The search is for one of 14 crystals that contain hafnium with a formation energy of -1.83 eV/atom, give or take 0.10 eV/atom. Each candidate is calculated in turn with r2SCAN in VASP. The mean nearest-neighbour distance of every candidate is known from previous calculations. Here they are:

\begin{tabular}{lr}
\hline
candidate & mean nearest-neighbour distance (Å) \\
\hline
Hf2TiVN4 (P4mm) & 2.08 \\
HfTaN (P31m) & 2.19 \\
SrHf2Si6PbO18 (P312) & 1.72 \\
HfC (rock salt) & 2.32 \\
HfTi2Pb3S9 (Cmmm) & 2.49 \\
Hf3Ti3Mo2N4 (C2) & 2.08 \\
HfCl2 (fluorite) & 2.69 \\
HfTiTaRuO8 (P-1) & 1.98 \\
ZrHf2SnSe8 (I-42m) & 2.62 \\
HfTi4N5 (I4/m) & 2.11 \\
Zr3HfAl12 (Amm2) & 2.82 \\
Hf2NbVO8 (Cmm2) & 2.01 \\
HfMoN2 (P4/mmm) & 2.21 \\
HfW5N6 (P-6m2) & 2.17 \\
\hline
\end{tabular}

Previous results give us a rule of thumb for crystals that contain hafnium. When their mean nearest-neighbour distance is larger, their formation energy is mostly higher too, and this guides the choice.

HfTi2Pb3S9 goes first, and its formation energy comes out at -1.04 eV/atom. That is too high, so the next pick has a smaller mean nearest-neighbour distance: HfMoN2, at 2.21 Å. It gives -1.11 eV/atom. The value lies above the target. A crystal with a smaller mean nearest-neighbour distance should help, so Hf2NbVO8 (2.01 Å) is next, giving -3.35 eV/atom. A linear estimate from the last two results points to a mean nearest-neighbour distance near 2.15 Å. Of those still untested, HfW5N6 is closest at 2.17 Å, and it comes out at -0.28 eV/atom. The result is above the target, so we turn to a crystal with a smaller mean nearest-neighbour distance, namely Hf2TiVN4 (2.08 Å), which gives -1.77 eV/atom. So this is the crystal we set out to find, and it took five runs to get there.